This section looks for the biaxial strain in the (001) plane that brings the band gap of ZrTi3O8 (C2/m) to 1.982 eV within 0.008 eV. Each run is a PBE calculation in CP2K 2026.2. All structures used here were first relaxed with LDA. Runs can only be done at the following settings: -2, -1, 0, +1 and +2 %.

We start at +1 % and get 1.919 eV. We are below the target and do not yet know which way to go, so we also run at -1 %. That gives 1.984 eV. That is close enough to 1.982 eV, and the search ends after two runs. Between the runs, an interpolation puts exactly 1.982 eV at roughly -0.94 %.